Which of 10 crystals of space group Imm2 has a maximum zone-centre phonon frequency without LO shift of 212.5 cm⁻¹, within 9.0 cm⁻¹? We calculated the maximum zone-centre phonon frequency without LO shift with LDA in SIESTA, one candidate at a time.

For each candidate, the bulk modulus is already available from earlier calculations and is given in the table below.

```
candidate    bulk modulus (GPa)
Zn3Te2Se                   56.0
ZnCd2Hg2Te5                50.2
WMo3S8                     69.1
Cd3Te2Se                   49.8
TaNbP2                    221.0
GaIn2Sb2As                 52.8
TaNbBi2                   132.7
NbNiPt                    267.3
ZnCd2Hg2Se5                62.7
NiPtMo                    307.5
```

Among crystals of space group Imm2, a higher bulk modulus has mostly been found together with a higher maximum zone-centre phonon frequency without LO shift in earlier results, and the selection of candidates was guided accordingly. The first candidate, NiPtMo, gives a maximum zone-centre phonon frequency without LO shift of 236.1 cm⁻¹. Since the result is too high, NbNiPt, whose bulk modulus is lower at 267.3 GPa, was calculated next, giving 230.8 cm⁻¹. A straight line through the two most recent results meets the target at a bulk modulus near 128.5 GPa. The nearest remaining candidate, TaNbBi2 with 132.7 GPa, gives 217.2 cm⁻¹. This agrees with the target of 212.5 cm⁻¹ within the tolerance, so this crystal is the one sought, identified after three runs.